The question addressed here is what share of In replaced by Ga gives InSe (R3m) a lattice parameter b of 3.841 Å, within 0.010 Å. It is answered by a sequence of PET-OMat-S+D3(BJ) calculations in UPET. Calculations are available only at the following settings: 0, 25, 50, 75 and 100 %.

A first calculation at 100 % returns 3.778 Å. At the extreme setting used first, the value was too low. This leaves only the settings on one side to be tried. The run at 50 % gives 3.894 Å.

A linear estimate based on the last two results places the target near 73 %. The closest setting that can be used is 75 %, and it yields 3.839 Å. This value meets the target of 3.841 Å within the tolerance, which concludes the search.